At what biaxial strain in the (11-20) plane does the minimum direct gap of SnC (P6_3mc) reach 1.89 eV, within 0.01 eV? We answer this with HSE06+D3(BJ) calculations in VASP 6.6.1. The calculations start from structures that had been relaxed with PBEsol. Runs are limited to -2.4, -1.6, -0.8 and 0 %, and no intermediate settings are available.

The first run, at 0 %, gives 1.76 eV. At the extreme setting used first, the value was too low. Settings on one side are therefore the only ones left, and −0.8 % was tried next. It gave 1.81 eV. From the last two runs, a linear estimate puts the target at roughly −2.08 %. The run at −2.4 %, the nearest available setting, gives 1.89 eV. With this, the target of 1.89 eV is met within the tolerance, and the search stops here.

The following table collects all of these runs in the sequence in which they were performed.

```json
[
  {"strain (%)": 0, "minimum direct gap (eV)": 1.76},
  {"strain (%)": -0.8, "minimum direct gap (eV)": 1.81},
  {"strain (%)": -2.4, "minimum direct gap (eV)": 1.89}
]
```